For Cd4TeS3 (Pmm2), the aim is to find the share of S replaced by Se at which the lattice parameter a becomes 4.3325 Å, within 0.0090 Å. This was done with PBE, using GPAW 26.7.0. I should say that runs are possible at 0, 33.3, 66.7 and 100 % and at nothing in between.

The first run, at 66.7 %, gave 4.3980 Å.
That is too high, and from one run alone it isn't clear which way to go, so the second run was at 0 %. It gave 4.3044 Å.
A linear estimate from the last two runs gives about 20 %. The next run was therefore at 33.3 %, the nearest available setting, with a result of 4.3498 Å.
Neither 0 % nor 33.3 % gives a result within the tolerance, although they are neighbouring settings and 4.3325 Å lies between their results. Of the two, 33.3 % comes closest, at 4.3498 Å. Drawing a straight line between the two results puts the target at about 21 %.

Here are all the runs described above, in the order I made them.

| share replaced (%) | a (Å) |
|---|---|
| 66.7 | 4.3980 |
| 0 | 4.3044 |
| 33.3 | 4.3498 |